Which of these 11 chlorine-doped crystals reaches a substitution energy of 1.09 eV, within 0.10 eV? We find out by running PBE in VASP on one candidate after another. The table lists the change in volume per atom of each candidate, as known from earlier calculations.

```
candidate,crystal structure,defect,change in volume (%)
HfSi2SnO8,Cmm2,"Cl-doped, cell of 24 atoms",7.6
ScS,R-3m,"Cl-doped, +3% biaxial strain in the (111) plane, cell of 32 atoms",0.5
Ba2TiSnO6,P4mm,"Cl-doped, cell of 40 atoms",6.3
Cd2SeS,P3m1,"Cl-doped, cell of 36 atoms",2.0
Hf2CN,P4/mmm,"Cl-doped, cell of 32 atoms",3.0
Zn4SeS3,Amm2,"Cl-doped, cell of 32 atoms",1.8
TiO2,P4_2/mnm,"Cl-doped, cell of 24 atoms",5.4
PbSe,rock salt,"Cl-doped, cell of 32 atoms",0.3
PdS2,Pa-3,"Cl-doped, cell of 24 atoms",0.6
Be3Cd2TeS4,R3m,"Cl-doped, cell of 30 atoms",2.4
ZnCdO2,R3m,"Cl-doped, cell of 28 atoms",3.8
```

Earlier results give a guide for chlorine-doped crystals: when the change in volume per atom is larger, the substitution energy is mostly higher as well.

Starting with Cl-doped Hf2CN, we get 4.08 eV.

Since the result is above the target, we pick Cl-doped PbSe, with a smaller change in volume per atom of 0.3 %. Result: -0.23 eV.

Going by a straight line through the last two points, a change in volume per atom of about 1.1 % should hit the target. The nearest candidate left is Cl-doped PdS2 (0.6 %), giving 0.48 eV.

That is too low, so next we take a crystal with a larger change in volume per atom: Cl-doped Zn4SeS3, whose change in volume per atom is 1.8 %. It gives 1.19 eV.

Close enough to 1.09 eV. This crystal is the one we were after.